Calculations with PBEsol in VASP were used to find the biaxial strain in the (0001) plane at which NbAl10W (P312) attains a strain normal to the plane of −0.8 %, within 0.1 %. No settings other than -1.5, -0.75, +0.75 and +1.5 % can be used in the calculations.

Initially, a value of −0.4 % was obtained at +0.75 %.

The result up to this point was too high. This, together with the fact that a crystal that is stretched in a plane usually gets thinner across it, led to +1.5 % being calculated next, and −0.8 % was obtained.

The target is thus reached at +1.5 %, with −0.8 %.